Using r2SCAN+rVV10 in VASP, we vary the pressure for SnS2 (P6_3mc) until its extinction coefficient at 193 nm comes to 2.393, within 0.020. Runs are possible only at the following settings: 0, 2, 4, 6 and 8 GPa.

We start at 0 GPa and obtain 2.353.

Starting from an extreme setting gave a value that is too low. That leaves settings on one side only, and the next run, with 2 GPa, gives 2.401. This result is close enough to 2.393, so we stop here.